**Finding the strain along [11-20] under uniaxial stress for a set minimum direct gap in WMoTe2Se2 (P3m1)**

The task is to find the strain along [11-20] under uniaxial stress that brings the minimum direct gap of WMoTe2Se2 (P3m1) to 1.126 eV, within 0.005 eV. Each run uses LDA in SIESTA. A separate method, rev-vdW-DF2, supplies the relaxed crystal structures used here. Only the settings -1.5, -0.75, 0, +0.75 and +1.5 % are available for this search.

The first run, at 0 %, gives 1.140 eV. Too high so far. Since one run cannot show the direction, the search tries -1.5 % next, which gives 1.198 eV. The last step went the wrong way, so the next run lies on the other side, at +0.75 %. It gives 1.115 eV. The search ends without a match. The results for 0 % and +0.75 %, two adjacent settings, enclose 1.126 eV but both miss the tolerance. Of the two, +0.75 % comes closest with 1.115 eV. Interpolating linearly between them gives an estimate of about +0.42 %.